Among 10 crystals that contain yttrium, we want one with an effective hole mass of 0.512 mₑ, accepting a deviation of up to 0.020 mₑ. The candidates are run one by one with rSCAN in VASP. We did not relax the structures with the same method. They had been relaxed with r2SCAN before these calculations. For each candidate, the minimum direct gap is known from previous calculations, as listed below.

| candidate | structure | minimum direct gap (eV) |
|---|---|---|
| YScAlN3 | Imm2 | 1.541 |
| YZrNO2 | Pmma | 1.485 |
| YSc4AlN6 | Cm | 0.818 |
| YBiO3 | P-3m1 | 2.729 |
| YScBN3 | Imm2 | 1.149 |
| YScAlInN4 | Cm | 2.169 |
| Y3Sc2AlN6 | Cm | 0.938 |
| YSc4GaN6 | Cm | 0.904 |
| YSc6GaN8 | C2 | 0.720 |
| YScGaN3 | Imm2 | 2.024 |

We let earlier results guide the search. For crystals that contain yttrium, those with a larger minimum direct gap have mostly shown a larger effective hole mass.

Our first calculation was for YBiO3. Its effective hole mass is 0.980 mₑ.

Too high. We therefore moved to a smaller minimum direct gap and took YScAlN3, with 1.541 eV. It yields 0.400 mₑ.

Too low. We therefore moved to a larger minimum direct gap and took YScGaN3, with 2.024 eV. It yields 0.498 mₑ.

The result lies close enough to 0.512 mₑ, which makes this crystal the one we wanted. The search ended after three runs.